This section determines the thickness of a film with (101) faces at which NaGaTe2 (I4/mcm) attains an electron affinity of 3.933 eV, with a tolerance of 0.020 eV. All runs use HSE06@PBE in GPAW. Before these calculations, the structures were relaxed with PBEsol. Runs are possible at 7.8, 10.4, 13 and 15.5 Å and at no other setting.

A first calculation at 15.5 Å gives 4.029 eV.

The opening run sat at one end of the range of settings. Its value is too high. This leaves only the settings on one side. The search continues with 10.4 Å, which yields 3.799 eV.

Since the target falls between the values at 10.4 Å and 15.5 Å, we try 13 Å. The result is 3.929 eV.

This value is close enough to the target of 3.933 eV. No further run is needed.